Among 10 crystals that contain arsenic, I wanted one with a minimum direct gap of 1.18 eV, to within 0.10 eV. The minimum direct gap was calculated with HSE06@PBE in GPAW 26.7.0 for one candidate at a time. The crystal structures were relaxed with PBEsol before these calculations.

The table below lists the mean atomic mass of each candidate, which was already known.

| candidate | structure | mean atomic mass (u) |
|---|---|---|
| InAsO4 | P3_121 | 42.29 |
| Ga4In2AsP5 | Cm | 61.53 |
| B4SbAs3 | Cm | 48.72 |
| BaInAs | P3m1 | 109.02 |
| LaZnAgAs2 | P3m1 | 92.40 |
| BaAlAsO3F2 | P-62c | 40.65 |
| AlInAs2 | R3m | 72.91 |
| Ga2In2As3P | Pm | 78.10 |
| Al5InAs6 | Pmm2 | 58.27 |
| Ca2As2O7 | C2/m | 31.09 |

In earlier results for crystals that contain arsenic, the minimum direct gap is mostly smaller when the mean atomic mass is higher. This trend guides the choice. First candidate: Ga4In2AsP5, with 1.32 eV. Above the target, so I went to a higher mean atomic mass. AlInAs2 (72.91 u) gives 1.25 eV. That is close enough to 1.18 eV, so the search ends with this crystal.